# Selecting from crystals that contain molybdenum by Fermi velocity

Which of 12 crystals that contain molybdenum has a Fermi velocity of 2.2 ×10⁵ m/s, to within 0.2 ×10⁵ m/s? To answer this, the Fermi velocity is calculated for one candidate at a time, with PBE in SIESTA 5.4.2.

The following table shows the mean nearest-neighbour distance of the candidates, as found in earlier calculations.

| candidate | mean nearest-neighbour distance (Å) |
|---|---|
| Zn2CoMo (P4/mmm) | 2.620 |
| AlRu2Mo (Heusler) | 2.653 |
| AgIrRuMo (P3m1) | 2.694 |
| TaWMo2 (F-43m) | 2.775 |
| WMo2 (I4/mmm) | 2.748 |
| TiMoN (P3m1) | 2.091 |
| TaMo2 (Fmmm) | 2.734 |
| PtIrWMo (Pmm2) | 2.750 |
| HfMoC (P3m1) | 2.190 |
| TaW2Mo (Cmm2) | 2.747 |
| HfMoC2 (P-3m1) | 2.270 |
| Al3Mo (Cu3Au type) | 2.788 |

Since earlier results for crystals that contain molybdenum show the Fermi velocity mostly to be higher when the mean nearest-neighbour distance is larger, the candidates are chosen with this in mind.

The first candidate is TaW2Mo, whose Fermi velocity comes out as 7.1 ×10⁵ m/s. As the result lies above the target, the next choice is HfMoC, with a smaller mean nearest-neighbour distance of 2.190 Å. It gives 2.1 ×10⁵ m/s. This crystal is therefore the one we were looking for, and no further candidates need checking.